Dependence of the density of states near the Fermi level of Lu (hcp) on thickness of a film with (0001) faces

Using PBE in GPAW 26.7.0, we search for the thickness of a film with (0001) faces at which Lu (hcp) has a density of states near the Fermi level of 2.349 states/eV per atom, to within 0.030 states/eV per atom. Calculations are available only at 5.5, 10.9, 16.4 and 21.9 Å.

The calculation at 16.4 Å, the starting point, gives 2.187 states/eV per atom.
This is below the target, and a single run does not show which way to move, so a second run is made at 5.5 Å. It gives 2.747 states/eV per atom.
The runs at 5.5 Å and 16.4 Å enclose the target. We therefore choose 10.9 Å, between them, which gives 2.342 states/eV per atom.
This value falls within the tolerance, and no further runs are needed.